Finding the biaxial strain in the (111) plane that gives ScGa3 (Cu3Au type) the wanted maximum zone-centre phonon frequency without LO shift

The question is at which biaxial strain in the (111) plane the maximum zone-centre phonon frequency without LO shift of ScGa3 (Cu3Au type) reaches 251.73 cm⁻¹, within 1.00 cm⁻¹. We answer it with PBE calculations in GPAW. The set of possible runs is limited to -2.25, -1.5, -0.75 and 0 %.

Our first setting is 0 %, and it gives 237.85 cm⁻¹. So the opening run was at the edge of the range, and it gave too low a value. There is no room to go further out, which means every remaining candidate is on one side. We take -1.5 % next and get 251.33 cm⁻¹. This is close enough to the target of 251.73 cm⁻¹, and we can stop.